Aim: find among 8 crystals of space group R3m one whose maximum atomic spin moment is 2.454 μB, within 0.080 μB. Candidates are run one by one with PBEsol in Quantum ESPRESSO 7.5.

Earlier calculations give the following values of volume per atom for the candidates.

| candidate | volume per atom (Å³) |
|---|---|
| Li2Mn3CoO8 | 9.415 |
| LiMgMn3ZnO8 | 9.768 |
| MnNiAs2O6 | 11.806 |
| MnAlSbS | 24.710 |
| MnAsO3 | 12.490 |
| CsMnCl3 | 26.468 |
| Fe2Co2Ni | 10.749 |
| Ti2O3 | 10.730 |

The choice is steered by earlier results for crystals of space group R3m, in which volume per atom and maximum atomic spin moment mostly rise together, a larger volume per atom going with a larger maximum atomic spin moment.

Starting with MnAlSbS: 4.123 μB. Too high. Moving to a smaller volume per atom, we try MnAsO3 (12.490 Å³), which gives 3.249 μB. That is too high, so a crystal with a smaller volume per atom is next: Li2Mn3CoO8, whose volume per atom is 9.415 Å³. It gives 2.376 μB. That matches the target of 2.454 μB. Search closed after three runs.